This entry tracks the search for the pressure that brings the product of resistivity and mean free path of Cr (bcc) to 5.65 ×10⁻¹⁶ Ω m², within 0.01 ×10⁻¹⁶ Ω m², using PBEsol calculations in Elk. The available runs cover 0, 3, 6 and 9 GPa, and nothing in between or beyond.

Starting at 0 GPa, we get 5.79 ×10⁻¹⁶ Ω m². An extreme setting was tried first. The value there is too high. Only one direction is left open. Setting 6 GPa is run next. It yields 5.65 ×10⁻¹⁶ Ω m². This lands within the tolerance around the target of 5.65 ×10⁻¹⁶ Ω m², so no further runs are needed.